The task is to find the biaxial strain in the (0001) plane at which the mean nearest-neighbour distance of AlInS3 (R3c) reaches 2.461 Å, within 0.002 Å. MACE-MPA-0 calculations in MACE provide the answer. We can run calculations only at -1, 0, +1 and +2 %.

At 0 %, the first run yields 2.432 Å. The current result is too low, and stretching a crystal usually moves its atoms apart. The search therefore tries +1 % next and obtains 2.445 Å. A linear estimate from the last two results points to roughly +2.2 %, so the next run goes to +2 %, the closest available setting, and returns 2.460 Å. That result meets the tolerance, and the search ends after three runs.

The following table collects all runs from this study in the order they were carried out.

```
strain (%)  mean nearest-neighbour distance (Å)
0                                         2.432
1                                         2.445
2                                         2.460
```